This memo records a search for the shear strain between [0001] and [1-100] at which Ru (hcp) has a maximum zone-centre phonon frequency without LO shift of 207.9 cm⁻¹, within 0.8 cm⁻¹, using GFN1-xTB in tblite. Only the settings 0, +1.12, +2.25 and +3.38 % can be run.

The first run, at 0 %, gives 201.2 cm⁻¹. The extreme setting used first gave a value below the target, so the search continues on one side only, with +1.12 %. The result is 202.3 cm⁻¹. The result moved toward the target but did not reach it, so the search continues to +3.38 %, which gives 209.5 cm⁻¹. Results at +1.12 % and +3.38 % bracket the target. The next run is at +2.25 %, which lies between them, and gives 205.3 cm⁻¹. The results for the adjacent settings +2.25 % and +3.38 % enclose 207.9 cm⁻¹, yet each lies outside the tolerance. The closest result belongs to +3.38 % and amounts to 209.5 cm⁻¹. Joining the two results by a straight line gives an estimate of about +2.9 % for the target.